The aim is to find, among 9 crystals of space group Amm2, a crystal whose volume per atom is 12.12 Å³ to within 0.60 Å³. Each candidate is calculated in turn with WC using SIESTA 5.4.2.

The mean atomic mass is already known for every candidate and is listed below.

```
candidate  mean atomic mass (u)
MgCd3Te4                  109.0
Ta3NbO10                   56.8
MgCd3S4                    61.2
BaSrTi2O6                  41.7
BaTi2SnO6                  44.8
KYHf2S6                    67.7
MgCd3Se4                   84.7
AlGa7Au4                  108.6
MgZn3O4                    35.6
```

In earlier results for crystals of space group Amm2, those with a higher mean atomic mass have mostly had a larger volume per atom as well, and this guides the choice here.

For the first candidate, KYHf2S6, the calculated volume per atom is 24.12 Å³.

The result is too high, so a crystal whose mean atomic mass is lower comes next. That is MgZn3O4 (35.6 u), which gives 12.35 Å³.

That matches the target of 12.12 Å³, and the search ends after two runs.